Calculations with PBEsol in VASP are used to find the share of S replaced by Se for which ReW2MoS8 (single layer) attains a formation energy of −0.77 eV/atom, to within 0.01 eV/atom. The settings considered here are restricted to 0, 12.5, 50, 87.5 and 100 %.

The search is begun at 87.5 %, where −0.51 eV/atom is found.
This value is too high, and a single run does not show in which direction to proceed, so a second run is made at 100 %. It gives −0.48 eV/atom.
The last step went in the wrong direction, so 50 %, on the other side, is tried next. It gives −0.62 eV/atom.
The last step went in the right direction but not far enough, so 0 % is tried next. It gives −0.76 eV/atom.
The result is therefore sufficiently close to the target of −0.77 eV/atom, and no further runs were needed.